Problem: at which biaxial strain in the (001) plane does the band gap of SiGe5N8 (Pm) reach 2.662 eV, to within 0.007 eV? This is answered by calculations with PBEsol in VASP 6.6.1. Restrict the search to -3.6, -2.4, -1.2 and 0 %, since these are the only settings at which runs can be carried out.

The first run, at 0 %, gives 2.489 eV. Since the first run was already at an end of the range and came out too low, all remaining settings lie on one side. -2.4 % is next and gives 2.642 eV.

Not far enough yet. Going on to -3.6 % gives 2.659 eV. This falls within the tolerance, which ends the search.